Finding the pressure that gives Pb6TeSe2S3 (P4/mmm) a chosen lattice parameter a

The pressure is varied until the lattice parameter a of Pb6TeSe2S3 (P4/mmm), calculated with TPSS in VASP 6.6.1, lies within 0.003 Å of 4.351 Å. Calculations are available only at 0, 0.5, 1 and 2 GPa.

Starting at 1 GPa, the value is 4.326 Å. 0 GPa comes next and gives 4.353 Å. It was chosen because the value so far is too low and pressure usually shortens the lattice parameters. This is within the tolerance, so the search ends after two runs. Interpolating between the runs gives about 0.074 GPa for exactly 4.351 Å.